# Finding the biaxial strain in the (001) plane that gives Al2O3 (C2/m) a chosen minimum direct gap

Using PBEsol in the unnamed code, we look for the biaxial strain in the (001) plane that brings the minimum direct gap of Al2O3 (C2/m) to 5.21 eV, with a tolerance of 0.02 eV. The available settings are limited to -4.5, -3, -1.5 and 0 %.

Starting at 0 %, the result is 4.83 eV. The first run already used a setting at one end of the range, and its result came out too low. That leaves only the settings on one side, so the next run uses −3 %, which gives 5.20 eV. This is close enough to the target, and no further runs are needed.